Finding a target Debye temperature within crystals of space group Pmma

The task is to find, among 9 crystals of space group Pmma, a crystal whose Debye temperature is 378.43 K, within 20.00 K. Each candidate is calculated in turn with PBEsol as implemented in the unnamed plane-wave code.

As a starting point, the table below gives the mean nearest-neighbour distance of each candidate, taken from earlier calculations.

| candidate | mean nearest-neighbour distance (Å) |
|---|---|
| TaNbPd2 | 2.684 |
| SrCa | 3.975 |
| TaNbN2 | 2.192 |
| RuW | 2.673 |
| Li2ZnAl | 2.626 |
| CoW | 2.570 |
| SrCaGe2O6 | 2.032 |
| AlCuPd2 | 2.563 |
| ZrTaV4 | 2.623 |

In crystals of space group Pmma, as earlier results show, those with a larger mean nearest-neighbour distance mostly have a lower Debye temperature. The search is directed accordingly. For SrCaGe2O6, the first candidate, the Debye temperature comes out as 700.59 K. The value exceeds the target, so we turn to a larger mean nearest-neighbour distance and calculate TaNbPd2 (2.684 Å), which yields 273.49 K. From the last two results, a linear estimate suggests a mean nearest-neighbour distance of about 2.524 Å. We therefore calculate AlCuPd2, whose mean nearest-neighbour distance of 2.563 Å is the closest left, and obtain 371.05 K. This crystal matches the target of 378.43 K within the tolerance and is the one that was looked for.